## Biaxial strain in the (0001) plane and the density of Y2Sc2InN5 (R3m)

The question addressed here is at which biaxial strain in the (0001) plane the density of Y2Sc2InN5 (R3m) comes to 5.807 g/cm³, allowing a deviation of 0.006 g/cm³. Calculations with PET-OMat-S+D3(BJ), run in UPET, are used to answer it. Runs can be carried out at 0, +0.5, +1 and +1.5 % and at no other settings.

The first run, at 0 %, gives 5.892 g/cm³. The value so far was too high, and since stretching a crystal usually lowers its density, the search moved to +0.5 %, which gave 5.849 g/cm³. Drawing a straight line through the two most recent results puts the target at about +0.99 %. The closest setting that can be used is +1 %, which gives 5.806 g/cm³. As this lies within the tolerance of the target, the search ended at this point.